## Matching a target effective hole mass among crystals that contain barium

Calculations with r2SCAN in GPAW 26.7.0 were made for one candidate after another, to find among 14 crystals that contain barium one with an effective hole mass of 0.482 mₑ within 0.070 mₑ.

The minimum direct gap of each candidate was known from earlier calculations and is listed in the table below.

```
candidate,structure,minimum direct gap (eV)
Ba2ZnN2,I4/mmm,0.77
BaTiFe2O6,R3,1.62
Ba3MgNb2O9,P-3m1,3.47
BaZrO3,cubic perovskite,3.96
BaCaMgTeO6,F-43m,3.40
BaNaF3,cubic perovskite,6.79
Cs2BaV4O12,P4/mmm,3.08
BaAl2SnO6,I-42m,1.40
BaAu2O2,I4_1/amd,2.01
BaZrAl2O6,R32,3.55
BaSr2Hf3O9,P4/mmm,4.53
Ba2ScTaO6,Pmm2,1.95
BaLiSb,P-6m2,1.03
BaSrCdP2,Cmc2_1,1.24
```

Among crystals that contain barium, a larger minimum direct gap had mostly gone with a larger effective hole mass in earlier results, and the candidates were chosen accordingly.

First, BaSr2Hf3O9 was calculated, giving 1.328 mₑ.

This was too high, so a crystal with a smaller minimum direct gap came next: BaAu2O2, with 2.01 eV. It gave 0.473 mₑ.

This crystal was the one sought, and no further candidates were examined.